**Which of the crystals of space group R3m that contain gold has the required maximum zone-centre phonon frequency without LO shift**

We look among 11 crystals of space group R3m that contain gold for one with a maximum zone-centre phonon frequency without LO shift of 306.12 cm⁻¹, to within 20.00 cm⁻¹. Each candidate is calculated separately with PET-OMAD-S in UPET.

The candidates and their known mean atomic mass are listed below.

```json
[
  {"candidate": "GaAuBrN", "mean atomic mass (u)": 90.15},
  {"candidate": "AuCSN", "mean atomic mass (u)": 63.76},
  {"candidate": "Li4Au2GePb", "mean atomic mass (u)": 87.69},
  {"candidate": "In3Au2Bi", "mean atomic mass (u)": 157.90},
  {"candidate": "Li4AlAu2Pb", "mean atomic mass (u)": 81.99},
  {"candidate": "GaAuNCl", "mean atomic mass (u)": 79.04},
  {"candidate": "AgAuSn", "mean atomic mass (u)": 141.18},
  {"candidate": "In3Au2Sn", "mean atomic mass (u)": 142.85},
  {"candidate": "InAuTe2", "mean atomic mass (u)": 141.75},
  {"candidate": "Li4Au2SnPb", "mean atomic mass (u)": 93.45},
  {"candidate": "InAg3Au", "mean atomic mass (u)": 127.08}
]
```

In earlier results for crystals of space group R3m that contain gold, candidates with a higher mean atomic mass mostly showed a lower maximum zone-centre phonon frequency without LO shift. That trend guides the selection here.

First up is GaAuBrN, with a calculated maximum zone-centre phonon frequency without LO shift of 661.58 cm⁻¹. Too high. We move to a crystal with a higher mean atomic mass, namely Li4Au2SnPb (93.45 u), which gives 337.02 cm⁻¹. To bring the value down toward the target, we try a higher mean atomic mass. AgAuSn, at 141.18 u, gives 163.35 cm⁻¹. To bring the value up toward the target, we try a lower mean atomic mass. InAg3Au, at 127.08 u, gives 172.45 cm⁻¹. The search ends without a result. Its guiding rule points to a mean atomic mass in the range 93.45 u to 127.08 u, but the list of untried candidates contains nothing in that range. For reference, the closest value obtained was 337.02 cm⁻¹, for Li4Au2SnPb.